Which of 10 crystals that contain tantalum has a formation energy of -2.49 eV/atom, within 0.09 eV/atom? The formation energy is calculated with PBEsol in VASP for one candidate at a time.

Earlier calculations give the mean nearest-neighbour distance of each candidate, as listed below.

```json
[
  {"candidate": "TaAl10W (P312)", "mean nearest-neighbour distance (Å)": 2.7545},
  {"candidate": "TiTaGe2 (Immm)", "mean nearest-neighbour distance (Å)": 2.5957},
  {"candidate": "ErTaS2O2 (R-3m)", "mean nearest-neighbour distance (Å)": 2.2628},
  {"candidate": "YTaS2O2 (R-3m)", "mean nearest-neighbour distance (Å)": 2.2707},
  {"candidate": "TaAl2Ni (I-4m2)", "mean nearest-neighbour distance (Å)": 2.6701},
  {"candidate": "Ta3CuO8 (Pmmn)", "mean nearest-neighbour distance (Å)": 1.8816},
  {"candidate": "Ta3NbN4 (C2/m)", "mean nearest-neighbour distance (Å)": 2.1915},
  {"candidate": "TaVWSi6 (I4mm)", "mean nearest-neighbour distance (Å)": 2.5651},
  {"candidate": "Ba3LaTa3O12 (R3m)", "mean nearest-neighbour distance (Å)": 2.0894},
  {"candidate": "TaFe3 (Fm-3m)", "mean nearest-neighbour distance (Å)": 2.5187}
]
```

Since earlier results for crystals that contain tantalum mostly pair a larger mean nearest-neighbour distance with a higher formation energy, the candidates are chosen accordingly.

1. First, TaFe3 is calculated. Its formation energy comes out as -0.13 eV/atom.
2. The result is too high. The next candidate therefore has a smaller mean nearest-neighbour distance: Ta3CuO8, at 1.8816 Å, which gives -2.48 eV/atom.

This meets the target: Ta3CuO8 gives -2.48 eV/atom, close enough to -2.49 eV/atom.